# Control of volume per atom in MnFeNi2 (Pmmm) by strain along [001] under uniaxial stress

For MnFeNi2 (Pmmm), we seek the strain along [001] under uniaxial stress that yields a volume per atom of 11.786 Å³ to within 0.010 Å³, by means of PBE calculations in VASP. No settings other than -3.6, -2.4, -1.2 and 0 % were included in the calculations.

An initial run at 0 % yields 11.849 Å³. The present value is too high. Because stretching a crystal usually gives it more volume, the appropriate next setting is -2.4 %, and this yields 11.724 Å³. A linear estimate based on the last two runs places the target near -1.2 %. The closest setting available is -1.2 %, which yields 11.789 Å³. Agreement with 11.786 Å³ is thus achieved within the tolerance, concluding the search after three runs.